### Searching single layers for a chosen minimum direct gap

We look for a crystal among 10 single layers whose minimum direct gap is 1.010 eV, within 0.070 eV. The minimum direct gap is calculated with WC, using Quantum ESPRESSO 7.5, for one candidate after the other.

From earlier calculations, the candidates have the following values of mean nearest-neighbour distance.

| candidate | mean nearest-neighbour distance (Å) |
|---|---|
| WMoSe4 | 2.5232 |
| PbCl2 | 2.8970 |
| Bi2S3 | 2.7711 |
| BiAsTe2Se | 2.9024 |
| InBiTe2Se | 2.9442 |
| BiSbTe2Se | 3.0010 |
| ScSbTe2Se | 2.8734 |
| Al2SeS | 2.3824 |
| MoSe2 | 2.5185 |
| InSbTe2Se | 2.9175 |

Among single layers, earlier results suggest that the minimum direct gap is mostly smaller when the mean nearest-neighbour distance is larger. The search makes use of this trend.

A first calculation for PbCl2 gives 3.585 eV. That is too high. Moving to a larger mean nearest-neighbour distance, we take BiSbTe2Se, whose mean nearest-neighbour distance is 3.0010 Å. Its result is 1.031 eV. Since this is close enough to 1.010 eV, we have found the crystal and stop here after two runs.